Calculations with PET-OMat-S in UPET are used to find a suitable pressure for HfTiTa2Si4 (Pmmm). The target is a lattice parameter b of 4.4523 Å. The tolerance is 0.0100 Å. Calculations are restricted to the settings 0, 5, 10, 15 and 20 GPa.

Run one uses 5 GPa. It yields 4.5674 Å. The value so far is too high. Since pressure usually shortens the lattice parameters, the next setting is taken from the side this points to. That setting is 15 GPa. It gives 4.4504 Å. This meets the tolerance. The workflow ends the search. Interpolation gives about 14.84 GPa as the setting for exactly 4.4523 Å.